Target: a transverse strain of 0.40 % for HfV3Si8 (Amm2), within 0.04 %, to be reached by adjusting the strain along [001] under uniaxial stress. Runs use PBEsol in VASP. Runs are possible only at -1.5, -0.75, +0.75 and +1.5 %.

A first calculation at -0.75 % yields 0.21 %.

A crystal that is stretched in one direction usually shrinks across it. With the current value too low, that points to -1.5 %, which gives 0.41 %.

Close enough to 0.40 %, and the search stops here.